For Ga2PN (P-4m2), we search for the strain along [100] under uniaxial stress that gives a density of 5.02 g/cm³, within 0.01 g/cm³, using PET-MAD-S 1.6 as implemented in UPET. We compute this quantity only at -3.6, -2.4, -1.2 and 0 %.

The search begins at 0 %, which yields 4.95 g/cm³. The value so far is too low. Since stretching a crystal usually lowers its density, the next run uses −1.2 %, which gives 4.98 g/cm³.

Drawing a straight line through the two latest results places the target at about −2.8 %. At the nearest setting, −2.4 %, we find 5.01 g/cm³. This result lies within the tolerance, and the search ends.